Which of 9 crystals of space group R3m has a minimum direct gap of 4.9 eV, to within 0.2 eV? We calculate the minimum direct gap with PBE+D3(BJ) in ABINIT, one candidate at a time.

We already have the mean nearest-neighbour distance for each candidate from previous calculations:

```
candidate  mean nearest-neighbour distance (Å)
InSbTeSe2                                 2.82
RbClO3                                    1.82
BiSbTe2S                                  2.97
Ga4TeSe2S                                 2.47
CdSnS2                                    2.55
CsClO3                                    1.85
KClO3                                     1.78
BiSbTeSe2                                 2.91
InSe                                      2.66
```

Among crystals of space group R3m, a larger mean nearest-neighbour distance has mostly gone together with a smaller minimum direct gap in earlier results, and we use this to choose.

The search begins with Ga4TeSe2S, which gives 0.4 eV. To bring the value up, we pick KClO3, whose mean nearest-neighbour distance of 1.78 Å is smaller. This yields 5.0 eV. This is the crystal we were looking for, and the search ends here.